Using rev-vdW-DF2 in VASP 6.6.1, calculate the mean nearest-neighbour distance of 10 crystals that contain antimony one by one until one comes to 2.6011 Å within 0.0500 Å.

Each candidate's mean atomic mass, known beforehand, is listed below.

| candidate | structure | mean atomic mass (u) |
|---|---|---|
| CrSbO3 | P4mm | 44.4 |
| TiSb2 | I4/mcm | 97.1 |
| Sb4Se3 | R-3m | 103.4 |
| SbAsO4 | P2_1/m | 43.4 |
| Bi3SbS6 | Cm | 94.1 |
| Pb2Sb2O5 | P-3m1 | 82.0 |
| BSbN2 | C2/m | 40.1 |
| B3SbN4 | C2/m | 26.3 |
| SnBi2Sb2Te7 | P3m1 | 139.4 |
| Al3SbSeS2 | Cm | 49.4 |

Past results for crystals that contain antimony: where the mean atomic mass is higher, the mean nearest-neighbour distance is mostly larger too. Choosing candidates on that basis.

1. For Al3SbSeS2, taken first, the calculated mean nearest-neighbour distance is 2.3799 Å.
2. Result below target. Next candidate Pb2Sb2O5, whose mean atomic mass of 82.0 u is higher. It gives 2.4207 Å.
3. The value is too low, so the next pick has a higher mean atomic mass. TiSb2, with 97.1 u, gives 2.8950 Å.
4. The last two results, joined by a straight line, meet the target at a mean atomic mass of about 87.7 u. Of the remaining crystals, Bi3SbS6 (94.1 u) is closest. It gives 2.6147 Å.

Match found: this is the crystal that was looked for. Search closed.